Adjusting the strain along [001] under uniaxial stress to set the density of PtIr7 (Fmm2)

The target is a density of 22.291 g/cm³ for PtIr7 (Fmm2), with a tolerance of 0.030 g/cm³. We vary the strain along [001] under uniaxial stress and calculate each setting with PBEsol in VASP 6.6.1. Only the settings -3, -1.5, 0, +1.5 and +3 % can be computed, and the search is restricted to these values.

At 0 %, the first calculation gives 22.421 g/cm³. The result so far is too high, and stretching a crystal usually lowers its density. On that basis the search continues with +1.5 %, which returns 22.273 g/cm³.

With this result inside the tolerance, the search is complete. It took two runs in total. For reference, interpolating between runs gives about +1.32 % as the setting for exactly 22.291 g/cm³.